## Screening crystals that contain copper for a prescribed mean nearest-neighbour distance

The question to be answered is which of 10 crystals that contain copper has a mean nearest-neighbour distance of 1.9281 Å, within 0.0300 Å. The mean nearest-neighbour distance is calculated for one candidate at a time with SevenNet-0 in SevenNet. The search is guided by the mean atomic mass, which is known for each candidate and given in the table below.

| candidate | structure | mean atomic mass (u) |
|---|---|---|
| Cu6PtIr3 | P-6m2 | 115 |
| AlCu4Si | P-6m2 | 52 |
| KNa4CuSb2 | R-3m | 55 |
| Mg2CuAgAs2 | P-4m2 | 62 |
| CuSn | NiAs type | 91 |
| AlCu | C2/m | 45 |
| NiCu2Pt | P3m1 | 95 |
| ScAlCu2O4 | P-3m1 | 33 |
| AlCu2BS4 | I-4 | 37 |
| InCu3O2 | Pmma | 56 |

The selection is guided by earlier results for crystals that contain copper, in which a higher mean atomic mass mostly accompanies a larger mean nearest-neighbour distance. A first calculation is made for KNa4CuSb2, giving 2.9791 Å. This is too high, so a crystal with a lower mean atomic mass is taken next: ScAlCu2O4, whose mean atomic mass is 33 u. It gives 1.8986 Å. This result is within the tolerance of the target, so the search among the crystals is complete.